SevenNet-0 calculations in SevenNet 0.13.0 are used to find the share of Mg replaced by Cd that gives Mg4SiSnO8 (F-43m) a bulk modulus of 143.41 GPa. A result within 0.90 GPa counts as a match. The choice of setting is limited to 0, 25, 50, 75 and 100 %.

The first calculation is done at 100 %. It gives 124.89 GPa. An extreme setting was tried first. The value it gave was too low. Only one direction is left open. With 75 %, the value is 128.69 GPa. Not far enough yet. The next setting is 50 %, further in the same direction. It gives 129.86 GPa.

The direction was right, the distance too short. A run at 0 % gives 143.64 GPa. This lies close enough to the target of 143.41 GPa. The search stops after four runs. By interpolation, exactly 143.41 GPa corresponds to about 0.8 %.